You vary the biaxial strain in the (001) plane for Co (fcc) until its density comes to 8.82 g/cm³ within 0.02 g/cm³. The calculations run in GPAW with PBE. For this task, you pick your runs from -2.4, -1.2, 0, +1.2 and +2.4 % and from nothing else.

A first calculation at +2.4 % gives 8.76 g/cm³. The current value is too low. From physics we know that stretching a crystal usually lowers its density, so 0 % is the sensible next choice. It yields 8.91 g/cm³. A straight line through the two latest points meets the target at roughly +1.4 %. At +1.2 %, the nearest setting, the result is 8.83 g/cm³. The value is within the tolerance, and the search ends after three runs.